We're searching for the strain along [11-20] under uniaxial stress that gives Mn3TeO6 (R-3) a uniaxial stress of -0.66 GPa, plus or minus 0.10 GPa, by running MACE-MPA-0 in MACE at several settings. The set of possible runs is limited to -1, -0.5, +0.5 and +1 %.

Our first setting is +0.5 %, and it gives 0.66 GPa.

The current value is too high. It is known that more stretching needs more tensile stress. Following that, the next setting is -1 %, with a result of -1.38 GPa.

A linear estimate from the last two points puts the target near -0.47 %. So we go to -0.5 %, the closest available setting, and get -0.68 GPa.

So the answer is -0.5 %, where the result is -0.68 GPa. It took three runs to get there.